Which of 16 films that contain germanium attains an ionisation energy of 7.25 eV, within a tolerance of 0.10 eV? Candidates are calculated in turn, at the LAK level in VASP 6.6.1. Structural relaxation had been carried out in advance with PBEsol.

Previous calculations provide the band gap for all of the candidates. These values are given below.

| candidate | crystal structure | film | band gap (eV) |
|---|---|---|---|
| Ag2GeS3(100) | Cmc2_1 | 11.7 Å | 1.71 |
| Ge2SnO6(001) | C2/c | 5.3 Å | 1.78 |
| InAgGe2O6(11-20) | R-3 | 10.4 Å | 1.73 |
| MgGeN2(11-20) | P3m1 | 9.6 Å | 1.39 |
| MgGe3SnO8(100) | – | 10 Å, Sn at the surface | 4.00 |
| Si2GeN4(010) | P2_1/m | 7.4 Å | 1.50 |
| Ge2SnS3(11-20) | P3m1 | 3.8 Å | 1.46 |
| SiGe5(100) | Imm2 | 8.0 Å, H-capped | 1.72 |
| Ge4Cl(0001) | – | 13 Å, H-capped, Cl at the surface | 0.76 |
| Ge3Se2O4(101) | – | 7 Å, Se at the surface | 1.15 |
| SiGeO4(100) | Pmn2_1 | 8.3 Å | 1.92 |
| Ge4Br(0001) | – | 13 Å, H-capped, Br at the surface | 0.74 |
| Al2SiGeO7(010) | Cm | 11.8 Å | 3.67 |
| GeSnO4(010) | Cmmm | 6.6 Å | 1.96 |
| Ge3S2O4(101) | – | 7 Å, S at the surface | 1.64 |
| TiGe2O6(001) | C2 | 11.6 Å | 4.21 |

The choice is guided by earlier results for films that contain germanium, in which the ionisation energy is mostly higher where the band gap is larger. For Ge2SnO6(001), the first crystal calculated, the ionisation energy is 7.13 eV. As the result falls short of the target, the next candidate should have a larger band gap. SiGeO4(100), with 1.92 eV, yields 7.29 eV. This is the crystal that was sought, and the search ends after two runs.